**Finding the strain along [100] under uniaxial stress that gives ScAlO3 (Cm) a chosen minimum direct gap**

Our task is to find the strain along [100] under uniaxial stress at which ScAlO3 (Cm) has a minimum direct gap of 3.276 eV, within 0.006 eV. Calculations with PBEsol, run in the unnamed code, will answer it. The choice is restricted to -2.4, -1.6, -0.8 and 0 %, since these are the only settings at which a run can be made.

At 0 %, the starting point, the result is 3.194 eV. Starting at an end of the range gave a value that was too low. That leaves a single direction to search in, and the next choice is -0.8 %. It yields 3.229 eV. A straight line through the last two runs reaches the target at about -1.87 %. The nearest setting available is -1.6 %, which gives 3.272 eV. That is close enough to the target of 3.276 eV, so we stop.